## Screening crystals that contain germanium by minimum direct gap

Goal: a minimum direct gap of 2.55 eV, within 0.20 eV, among 11 crystals that contain germanium. The minimum direct gap comes from HSE06 calculations in the unnamed plane-wave code, one candidate at a time. The structures used here come from earlier relaxations with PBEsol. The mean atomic mass of each candidate is already known and is listed below.

```
candidate  structure  mean atomic mass (u)
Si11Ge          P3m1                 31.80
Si6Ge7Sn          C2                 56.83
GeSn2N4       P2_1/m                 52.30
SiGe3           P3m1                 61.49
Si3GeO8         Cmmm                 23.74
ZrGeO4         P-4m2                 37.98
CrAg6GeS8         Pm                 64.27
GeSn3O8         Cmmm                 46.40
Si3GeO8         P3m1                 23.74
HfTi2GeO8         Pm                 39.57
Hf2TiGeO8         Pm                 50.46
```

Among crystals that contain germanium, the mean atomic mass and the minimum direct gap have mostly moved in opposite directions in earlier results: where the mean atomic mass is higher, the minimum direct gap is usually smaller. The search uses this as a guide.

The calculation for Si3GeO8 (Cmmm), the first candidate, gives 5.98 eV.

Since the value is too high, a higher mean atomic mass is needed. GeSn3O8 has 46.40 u and gives 2.74 eV.

So this is the crystal that fits the target of 2.55 eV. The search ends after two runs.